## Searching crystals of space group Pmm2 that contain phosphorus for a chosen density

One by one, 11 crystals of space group Pmm2 that contain phosphorus are calculated with MACE-MPA-0 in MACE, with the goal of finding a density of 3.15 g/cm³ within 0.20 g/cm³.

The table below lists the mean atomic mass of each candidate, which is already known.

| candidate | mean atomic mass (u) |
|---|---|
| In3As2P | 88 |
| TaReMo2P4 | 85 |
| Mo2AsP | 74 |
| Ga3InAs2P2 | 67 |
| GaIn3As3P | 84 |
| AlGaSbP | 62 |
| GaInSbP | 84 |
| Ga2In2SbAs2P | 84 |
| AlGaIn2AsP3 | 62 |
| Al2InP3 | 44 |
| TaNbP2 | 84 |

Within crystals of space group Pmm2 that contain phosphorus, earlier results link a higher mean atomic mass to a higher density in most cases, which offers a guide for the search. A first calculation on Ga2In2SbAs2P yields 5.11 g/cm³. This is too high, so a crystal with a lower mean atomic mass is chosen next: Mo2AsP, with a mean atomic mass of 74 u. It gives 8.25 g/cm³. Contrary to the expected tendency, Mo2AsP lies further from the target. The mean atomic mass alone does not decide the outcome, and we continue. As the value is too high, the next candidate should have a lower mean atomic mass. For Al2InP3, with 44 u, the calculation gives 3.21 g/cm³. Since this result falls within the tolerance, this is the crystal that was sought, found after three runs.